At which biaxial strain in the (0001) plane does the in-plane stress of AlInO3 (R3m) reach 3.2 GPa, within 0.8 GPa? Calculations with PW91 in SIESTA answer this. Only the values -2.4, -1.2, +1.2 and +2.4 % can be sampled in the calculations.

The search begins at +2.4 %, which gives 6.8 GPa.

The last value was too high. It is known that more stretching needs more tensile stress. This points to +1.2 % as the next setting. The run gave 3.6 GPa. The result is within the tolerance, so the search stops. In total we made two runs.